Which of the crystals of three elements has the minimum direct gap we want

Which of these 8 crystals of three elements has a minimum direct gap of 0.73 eV, within 0.10 eV? We find out by running r2SCAN+SOC in the unnamed code on one candidate at a time. We take the crystal structures as relaxed beforehand with r2SCAN+D3(BJ), and compute everything here on top of them. We already know the mean atomic mass of every candidate, so we list it here:

| candidate | structure | mean atomic mass (u) |
|---|---|---|
| CdH6C2 | P2_1/c | 15.83 |
| SnSeS | P2/m | 76.58 |
| ZnH6C2 | P2_1/c | 10.61 |
| MgH6C2 | P2_1/c | 6.04 |
| GeSeS | P2/m | 61.22 |
| ScInTe3 | P3m1 | 108.52 |
| ZrSeS | P2/m | 67.42 |
| SiSeS | P2/m | 46.37 |

If we look at earlier results for crystals of three elements, a higher mean atomic mass mostly comes with a smaller minimum direct gap. We choose the next candidate with that in mind.

1. Our first calculation, for SnSeS, gives a minimum direct gap of 1.30 eV.
2. That is too high, so we pick a crystal with a higher mean atomic mass: ScInTe3, at 108.52 u, which gives 0.80 eV.

That matches what we want, so this crystal is our answer.